### Selection among crystals that contain platinum by Fermi velocity

The aim is to identify, among 8 crystals that contain platinum, a crystal whose Fermi velocity is 5.99 ×10⁵ m/s within 0.10 ×10⁵ m/s. Candidates are calculated sequentially with rSCAN, using GPAW 26.7.0. Geometries were taken from a prior relaxation with PBE+D3(BJ).

The candidates and their known mean atomic mass are listed below.

```
candidate  structure  mean atomic mass (u)
PtPb2         I4/mmm                   203
PtSb2         I4/mmm                   146
PtSe2      CdI2 type                   118
PtTe2      CdI2 type                   150
PtAs2         I4/mmm                   115
PtBi2         I4/mmm                   204
PtTeSe          P3m1                   134
PtSn2         I4/mmm                   144
```

Earlier results for crystals that contain platinum show that those with a higher mean atomic mass mostly have a higher Fermi velocity. This guides the choice of candidates.

1. For the first candidate, PtBi2, the Fermi velocity comes out as 8.28 ×10⁵ m/s.
2. This is above the target, so a crystal with a lower mean atomic mass is taken next: PtTe2, with a mean atomic mass of 150 u. It gives 5.95 ×10⁵ m/s.

With this result the target of 5.99 ×10⁵ m/s is met within the tolerance, and the search among the crystals ends here.